From a set of 12 crystals that contain chromium, a crystal with a mean nearest-neighbour distance of 2.101 Å, within 0.010 Å, is to be found. For this, PBEsol calculations in VASP are carried out on one candidate after another. The table below gives the known mean atomic mass of every candidate.

| candidate | structure | mean atomic mass (u) |
|---|---|---|
| ZrCrAgS4 | Imma | 54.19 |
| TiNb5Cr2C4 | Pm | 55.37 |
| CrMoC2 | P6_3/mmc | 42.99 |
| CrB | I4_1/amd | 31.40 |
| Sr2ZrCrO6 | P4/mmm | 41.45 |
| CrWS6 | P4/nmm | 53.52 |
| Ti7CrN8 | P-3m1 | 31.20 |
| CrSnPb2S6 | Amm2 | 77.75 |
| Cr2AgTe4 | spinel | 103.18 |
| CrBe12 | I4/mmm | 12.32 |
| CrS2 | Pnnm | 38.71 |
| TiCr2MoN4 | P2/m | 37.98 |

Earlier results for crystals that contain chromium show that those with a higher mean atomic mass mostly have a larger mean nearest-neighbour distance. This guides the choice of candidates.

The first candidate is TiCr2MoN4, with a calculated mean nearest-neighbour distance of 2.055 Å.

Since the value falls short of the target, the next candidate should have a higher mean atomic mass. The calculation for Sr2ZrCrO6, whose mean atomic mass is 41.45 u, gives 2.096 Å.

The result matches the target of 2.101 Å within the tolerance, so this crystal is the one sought, found after two runs.